## Tuning the density of Al2Cu (CdI2 type) by biaxial strain in the (0001) plane

At which biaxial strain in the (0001) plane does the density of Al2Cu (CdI2 type) reach 4.262 g/cm³, within 0.010 g/cm³? This is determined by calculations with PBE in VASP 6.6.1. Calculations can be carried out at -1.2, 0, +1.2 and +2.4 % and at no other settings.

A first run at 0 % gives 4.407 g/cm³.

The value so far is too high. Since stretching a crystal usually lowers its density, the next setting was taken on the side this indicates: +1.2 %, which gave 4.330 g/cm³.

By a straight line through the two latest results, the target lies at about +2.3 %. The run at +2.4 %, nearest to it, gives 4.258 g/cm³.

This meets the target of 4.262 g/cm³ within the tolerance. No further runs were made.

A record of all runs, in chronological order, is given below.

```json
[
  {"strain (%)": 0, "density (g/cm³)": 4.407},
  {"strain (%)": 1.2, "density (g/cm³)": 4.330},
  {"strain (%)": 2.4, "density (g/cm³)": 4.258}
]
```